**Choosing among crystals that contain niobium by their mean nearest-neighbour distances**

Which of 14 crystals that contain niobium has a mean nearest-neighbour distance of 2.50 Å, within 0.03 Å? The mean nearest-neighbour distance is calculated with PET-OMat-S in UPET 0.3.1, one candidate at a time. The following table gives the known mean atomic mass for each candidate.

```json
[
  {"candidate": "Nb2Si", "structure": "CdI2 type", "mean atomic mass (u)": 71.30},
  {"candidate": "TaNb", "structure": "CsCl type", "mean atomic mass (u)": 136.93},
  {"candidate": "Nb6CN5", "structure": "P2/m", "mean atomic mass (u)": 53.29},
  {"candidate": "NbMnP2", "structure": "P-3m1", "mean atomic mass (u)": 52.45},
  {"candidate": "TaNb2VO10", "structure": "Amm2", "mean atomic mass (u)": 41.26},
  {"candidate": "NbCr5C6", "structure": "Pmmm", "mean atomic mass (u)": 35.41},
  {"candidate": "NaLiNb2Se6", "structure": "Amm2", "mean atomic mass (u)": 68.96},
  {"candidate": "Nb2GeSn", "structure": "P3m1", "mean atomic mass (u)": 94.29},
  {"candidate": "TiTaNb2Ir8", "structure": "R3m", "mean atomic mass (u)": 162.70},
  {"candidate": "HfNbN2", "structure": "Imma", "mean atomic mass (u)": 74.85},
  {"candidate": "ZrTa2Nb2WN6", "structure": "P-6", "mean atomic mass (u)": 75.57},
  {"candidate": "NbVAs4", "structure": "Cm", "mean atomic mass (u)": 73.92},
  {"candidate": "NbMnSi", "structure": "P-62m", "mean atomic mass (u)": 58.64},
  {"candidate": "Nb2Mo2Se5S", "structure": "Pm", "mean atomic mass (u)": 80.46}
]
```

Earlier results for crystals that contain niobium show that those with a higher mean atomic mass mostly have a larger mean nearest-neighbour distance. This guides the choice. For the first candidate, TiTaNb2Ir8, the calculation gives 2.67 Å. The value exceeds the target, which points to a crystal with a lower mean atomic mass. TaNb has 136.93 u, and its calculation gives 2.87 Å. The result for TaNb moved away from the target, against the rule of thumb, so the mean atomic mass is not all that counts. The search continues. To bring the value down, we pick a crystal whose mean atomic mass is lower: Nb2GeSn, at 94.29 u. The result is 2.84 Å. To bring the value down, we pick a crystal whose mean atomic mass is lower: NbMnP2, at 52.45 u. The result is 2.41 Å. A straight line through the last two results puts the target at a mean atomic mass of about 61.21 u. Among the remaining candidates, NbMnSi comes nearest, with 58.64 u, and gives 2.47 Å. Its value matches the target of 2.50 Å within the tolerance, and the search stops after five runs.